## Finding the share of P replaced by As that gives SiP (single layer) the wanted mean nearest-neighbour distance

I need the share of P replaced by As at which SiP (single layer) has a mean nearest-neighbour distance of 2.2473 Å, with a tolerance of 0.0040 Å. To find it I ran LDA calculations in CP2K at several settings. The settings open to me are 0, 33.3, 50, 83.3 and 100 %. Nothing in between can be run.

The first run, at 100 %, gives 2.3378 Å. The first run was at the end of the setting range, and its value was too high. With only one direction left, I moved to 83.3 %, which gave 2.3197 Å. That step went the right way but not far enough, so I moved on to 50 %. It gives 2.2810 Å.

A straight line through the last two runs reaches the target at about 21 %. The nearest available setting is 33.3 %, which gives 2.2717 Å. The direction was right, but the step was too short. The next run is at 0 %, with 2.2499 Å. The result is within tolerance of the target, so no further runs are needed. Total: five runs.